**Finding a target defect formation energy among tantalum vacancies**

The question was which of 14 tantalum vacancies had a defect formation energy of 4.8 eV, within 0.2 eV. We calculated the defect formation energy one candidate at a time, with MACE-MPA-0 in MACE. Earlier calculations gave the outward shift of the neighbours of each candidate. The table lists them.

```
candidate   crystal structure                                                      defect  mean outward shift of neighbours (Å)
HfTaCN                     Cm                  Ta vacancy (site 2 of 3), cell of 23 atoms                                  0.09
HfTaC2                   R-3m                                Ta vacancy, cell of 27 atoms                                  0.10
TaAl                     R-3m                                Ta vacancy, cell of 31 atoms                                 -0.02
HfTa2C3                 P-3m1                                Ta vacancy, cell of 23 atoms                                  0.07
Ta10Si3Ge3               Fmm2  Ta vacancy (next to 2 Ge, 3 Si and 6 Ta), cell of 31 atoms                                 -0.04
Ta7Nb9                  Pm-3m                  Ta vacancy (site 3 of 3), cell of 31 atoms                                 -0.10
TaNbAsP                  Imm2                                Ta vacancy, cell of 35 atoms                                 -0.06
TiTaSi4                  Amm2                                Ta vacancy, cell of 29 atoms                                 -0.11
TaGe2                  P6_222                                Ta vacancy, cell of 26 atoms                                 -0.03
TiTa4Al18W               Cmmm                  Ta vacancy (site 2 of 2), cell of 47 atoms                                 -0.04
Ta5NbC3                    Cm                  Ta vacancy (site 2 of 5), cell of 35 atoms                                  0.04
TaMoN2                  P-3m1                                Ta vacancy, cell of 35 atoms                                 -0.02
Ta3Al5                 P4/mmm                  Ta vacancy (site 3 of 3), cell of 31 atoms                                 -0.05
Ta                        bcc                                Ta vacancy, cell of 31 atoms                                 -0.08
```

The choice followed earlier results for tantalum vacancies. In these, the defect formation energy was mostly higher where the outward shift of the neighbours was larger. The first candidate was the Ta vacancy in HfTaC2. Its defect formation energy came out as 5.8 eV. Too high. The next candidate needed a smaller outward shift of the neighbours. The Ta vacancy in Ta5NbC3 had 0.04 Å and gave 4.4 eV. From the last two results, a straight line pointed to an outward shift of the neighbours near 0.06 Å. We took the Ta vacancy in HfTa2C3, whose outward shift of the neighbours was 0.07 Å. It gave 5.3 eV. The target window for outward shift of the neighbours was set at 0.04 Å to 0.07 Å. It followed from the earlier results and the rule that guided the search. No candidate left untried had an outward shift of the neighbours inside it. The nearest value was the Ta vacancy in Ta5NbC3's, 4.4 eV. The search ended there.